# Selection by electron affinity from films that contain arsenic

This entry searches 11 films that contain arsenic for an electron affinity of 4.421 eV within 0.040 eV, calculating one candidate at a time by HSE06 in VASP. Before these calculations I relaxed the crystal structures with a different method, PBE. The following table collects the band gaps of the candidates, taken from earlier calculations.

```
candidate           crystal structure                    film  band gap (eV)
Al5As4P(11-20)                    R3m                   8.0 Å          1.884
Al3As2P(11-20)                   P3m1                   4.0 Å          2.786
GaIn2SbAs2(11-20)                P3m1                   4.4 Å          1.937
Ga2BAs3(100)                     Imm2                   7.6 Å          1.272
GaAlAs2(11-20)                    R3m                   4.1 Å          2.457
BaCd2As2(10-11)                 P-3m1                  10.6 Å          1.255
In2AsP(100)                    Pmn2_1                   8.6 Å          1.645
Al2InAs2P(100)                   Imm2                   4.1 Å          2.605
Mg2Sn2SbAs3(11-20)                  –  9 Å, Sb at the surface          0.928
Al5AsP4(100)                      I-4                  17.6 Å          1.147
Ga3Sb2As(100)                    Imm2                   6.4 Å          0.781
```

Among films that contain arsenic, a larger band gap has mostly gone with a smaller electron affinity in earlier results. I let this guide which candidate to try.

A first calculation, for GaAlAs2(11-20), gives an electron affinity of 3.425 eV.

That is too low, so I turn to a crystal with a smaller band gap: Al5AsP4(100), whose band gap is 1.147 eV. It gives 4.391 eV.

This crystal fits 4.421 eV, and it ends the search after two runs.